## Which strain along [100] under uniaxial stress gives MgVO2 (C2/m) the wanted density

I looked for the strain along [100] under uniaxial stress that gives MgVO2 (C2/m) a density of 4.59 g/cm³, allowing 0.01 g/cm³ either way. The calculations use HSE06 in the unnamed code. The available runs cover -1, 0, +1 and +2 % and nothing in between.

The first run, at 0 %, gives 4.64 g/cm³.

With the value too high, I used what is known from physics: stretching a crystal usually lowers its density. That pointed me to +1 %, and the run gave 4.61 g/cm³.

From a straight line through the last two runs I expect the target near +1.7 %, so I go to +2 %, the closest available. The result is 4.59 g/cm³.

That is close enough, so no further runs were needed.